To find out at which biaxial strain in the (0001) plane the density of Ti3VC2N2 (R3m) equals 5.87 g/cm³ within 0.02 g/cm³, a series of GFN1-xTB runs was made in tblite. The available runs cover -4.5, -3, -1.5 and 0 %, and nothing in between or beyond.

A first calculation at 0 % comes out at 5.70 g/cm³. So far the result is too low. We know that stretching a crystal usually lowers its density, so the search moves to -3 %. That run gives 5.92 g/cm³.

The results at -3 % and 0 % bracket the target, so -1.5 % is next. It gives 5.81 g/cm³. The search ends without a match. The target of 5.87 g/cm³ falls between the results for -3 % and -1.5 %, two neighbouring settings, and neither comes close enough. The nearest is -3 % at 5.92 g/cm³, and a linear estimate puts the target at about -2.3 %.

All runs mentioned so far are collected below, in the order they were carried out.

| strain (%) | density (g/cm³) |
|---|---|
| 0 | 5.70 |
| -3 | 5.92 |
| -1.5 | 5.81 |